**Biaxial strain in the (010) plane as a means of setting the volume per atom of Co3Ir2Si10 (R-3m)**

The question addressed here is what biaxial strain in the (010) plane gives Co3Ir2Si10 (R-3m) a volume per atom of 13.249 Å³, allowing a deviation of 0.020 Å³. It is answered by calculations with r2SCAN in the unnamed code. Calculations are available only at -2.4, -1.6, -0.8 and 0 %.

The value obtained at 0 %, the starting point, is 13.554 Å³. The result up to this point is too high. Given that stretching a crystal usually gives it more volume, the setting -1.6 % is taken next, and it gives 13.344 Å³. According to a straight line through the last two values, the target should be met at roughly -2.32 %. The run at -2.4 %, the nearest setting available, gives 13.242 Å³. This result is close enough to the target, within the stated tolerance, and the search ends at this point.